**Finding the biaxial strain in the (001) plane at which CoF2 (P4_2/mnm) reaches a target minimum direct gap**

The minimum direct gap of CoF2 (P4_2/mnm) depends on the biaxial strain in the (001) plane. Using r2SCAN+rVV10 in VASP, we search for the setting that brings it to 1.717 eV, within 0.004 eV. The crystal structures had been relaxed with r2SCAN before these calculations. The setup permits calculations at -3.6, -2.4, -1.2 and 0 %, and no other values can be chosen.

The run at 0 % serves as a starting point and gives 1.775 eV.

An initial value above the target, obtained at the limit of the range, left settings on only one side to try. Next was −2.4 %: 1.716 eV.

This agrees with the target of 1.717 eV within the tolerance, which concludes the search after two runs.